# Search for a target transverse speed of sound among crystals of three elements

To find which of 11 crystals of three elements had a transverse speed of sound of 1.8 km/s (tolerance 0.1 km/s), I calculated the transverse speed of sound candidate by candidate using UPET 0.3.1 with PET-MAD-S 1.6.

Each candidate's mean atomic mass was known in advance and is given here.

```
candidate          mean atomic mass (u)
ZnHg4Se5 (R3m)                    126.3
Zr2CN (P4/mmm)                     52.1
Hf5CN4 (R-3m)                      96.0
Y3InP4 (Pm-3m)                     63.2
Sc5InN6 (C2/m)                     35.3
TaVGe (P3m1)                      101.5
CuAg2Sn (P2_1/m)                   99.5
Si3Ge5Pb2 (I-4m2)                  86.2
Ta2MoN3 (P-6m2)                    83.3
Al2CoRu (Heusler)                  53.5
MoGeO2 (R-3m)                      50.1
```

I relied on a trend seen in earlier results for crystals of three elements: a higher mean atomic mass mostly came with a lower transverse speed of sound. I started with Hf5CN4, which gave 3.2 km/s. Since the value was too high, I went for ZnHg4Se5, with a higher mean atomic mass of 126.3 u. It came out at 1.4 km/s. The result was below the target, so the next candidate needed a lower mean atomic mass. I chose TaVGe (101.5 u), which gave 2.1 km/s. After three runs, I stopped the search with nothing found. The target was 1.8 km/s. The results and the search rule put the wanted mean atomic mass between 101.5 u and 126.3 u, and no candidate left untried had a mean atomic mass there. The nearest we got was TaVGe, with 2.1 km/s.